The biaxial strain in the (001) plane required for a prescribed density in Al2SbAs (P-4m2)

At which biaxial strain in the (001) plane does Al2SbAs (P-4m2) attain a density of 3.969 g/cm³ within 0.004 g/cm³? I address this question with PBE+D3(BJ) in VASP 6.6.1. The settings available to me were -0.75, 0, +0.75 and +1.5 %, and I have no results in between.

I start at 0 % and obtain 4.026 g/cm³. At this point my result was too high. It is known that stretching a crystal usually lowers its density, so the next setting I chose was +0.75 %, and it yielded 3.997 g/cm³. Following a straight line through the last two runs, the target should lie near +1.47 %. The nearest available setting, +1.5 %, gives 3.969 g/cm³. This matches the target of 3.969 g/cm³ within the tolerance, so I stopped the search after three runs.